Finding the pressure that gives Sb2Te3 (R-3m) its wanted lattice parameter c

The aim is to find the pressure at which Sb2Te3 (R-3m) attains a lattice parameter c of 28.1922 Å, to within 0.0900 Å. Calculations with PBE+D3 in CP2K provide the answer. Only the settings 0, 2, 4 and 8 GPa enter the calculations, so the answer must come from among them.

The first run, at 4 GPa, gives 28.6139 Å. The value so far is too high. Since pressure usually shortens the lattice parameters, the search moves to 8 GPa, which gives 28.1523 Å.

The value now falls within the tolerance, which ends the search after two runs. Interpolating between the runs, we expect exactly 28.1922 Å at about 7.65 GPa.